The aim is to find the pressure giving Pb3Te2Se (P-3m1) a minimum direct gap of 0.835 eV, accurate to 0.008 eV. Each run is an r2SCAN calculation in VASP 6.6.1. For the structures, we used geometries relaxed with PBE. The runs are restricted to 0, 1, 2 and 3 GPa. No other settings can be used.

At 2 GPa, the first value obtained is 0.888 eV. That is too high, and a single run does not show which way to go, so a second run is made at 1 GPa. It gives 0.940 eV.

On a straight line through the two most recent points, the target would be met at about 3.0 GPa. The closest available setting, 3 GPa, gives 0.837 eV. That is close enough to the target of 0.835 eV, and the search stops after three runs.